The task is to find, among 9 crystals of space group Amm2, a crystal with a mean nearest-neighbour distance of 2.80 Å, within 0.02 Å. Each candidate is calculated in turn with r2SCAN in VASP 6.6.1. For every candidate, the mean atomic mass is already known and listed here.

```
candidate	mean atomic mass (u)
Al4P3N	26.9
TaNbW	152.6
HfCd2Cu4SnS8	64.5
AlIn2BSb2As2	82.6
Cd4TeSeS2	90.0
Ti2Mo2Si5Ge3	53.8
V2Ru3MoSi3	65.0
Zr3HfTi2N6	52.7
V5MnGa2Co8	57.5
```

For crystals of space group Amm2, earlier results suggest a simple guide: a higher mean atomic mass usually comes with a larger mean nearest-neighbour distance.

For V5MnGa2Co8, the first candidate, we obtain 2.45 Å. That is too low, so the next candidate should have a higher mean atomic mass: Cd4TeSeS2, with 90.0 u. It gives 2.60 Å. The value falls short, so we look for a higher mean atomic mass. TaNbW has 152.6 u and gives 2.79 Å. With this result within the tolerance, we have found our crystal after three runs in total.